This section follows a search for the biaxial strain in the (0001) plane at which the mean nearest-neighbour distance of In6Au2Sn (P-3m1) equals 2.9354 Å within 0.0010 Å, using SevenNet-0 in SevenNet. It is worth keeping in mind that the runs are limited to a fixed set of settings, namely -1.2, 0, +1.2 and +2.4 %.

We start at 0 % and obtain 2.9272 Å. The result is too low, but from one point we cannot yet see the direction. A second run at -1.2 % gives 2.9353 Å. This result is close enough to the target of 2.9354 Å, and the search stops after two runs.